A target density of states near the Fermi level sought within crystals that contain tin

From a set of 11 crystals that contain tin, a crystal with a density of states near the Fermi level of 0.43 states/eV per atom (tolerance 0.03 states/eV per atom) is sought. The calculations are carried out with LDA in FLEUR MaX-R8.1, for one candidate at a time. The crystal structures had been relaxed with PBE+D3(BJ) before these calculations were performed. For all candidates, the mean atomic mass is available in advance, as shown below.

| candidate | structure | mean atomic mass (u) |
|---|---|---|
| SnO | P4/nmm | 67.4 |
| TiSnS4 | C2/m | 49.1 |
| Sn2Se3S | P3m1 | 84.4 |
| NbSnTe4 | P3m1 | 120.3 |
| HfSnSe4 | P2/m | 102.2 |
| TaSnTe4 | P3m1 | 135.0 |
| TiSn2Se6 | R-3 | 84.3 |
| SnTeS | P3m1 | 92.8 |
| VSnTe4 | P3m1 | 113.3 |
| NbSn2S6 | P-3m1 | 58.1 |
| ZrSnS4 | C2/m | 56.4 |

The search is guided by earlier results for crystals that contain tin: in these, a higher mean atomic mass is mostly accompanied by a higher density of states near the Fermi level. Calculated first, ZrSnS4 gives a density of states near the Fermi level of 0.13 states/eV per atom. With the value too low, Sn2Se3S is chosen next for its higher mean atomic mass of 84.4 u. The calculation returns 0.43 states/eV per atom. This crystal therefore meets the target of 0.43 states/eV per atom within the tolerance and is the one sought.